The task is to determine the pressure that brings the lattice parameter c of NbAl4Mo (F222) to 9.03 Å ± 0.01 Å, by calculations with PBE in Quantum ESPRESSO. No setting other than 0, 5, 10 and 15 GPa is available for a run.

A first calculation at 15 GPa yields 8.90 Å. So far the result is too low. It is known that pressure usually shortens the lattice parameters. The search therefore moves to 10 GPa, which gives 8.96 Å.

A straight line through the last two runs reaches the target at about 4.2 GPa. The nearest available setting is 5 GPa, which gives 9.04 Å. With the target at 9.03 Å, the result falls within the tolerance. The search therefore stops.

The following table summarises each run in turn, from first to last.

| pressure (GPa) | c (Å) |
|---|---|
| 15 | 8.90 |
| 10 | 8.96 |
| 5 | 9.04 |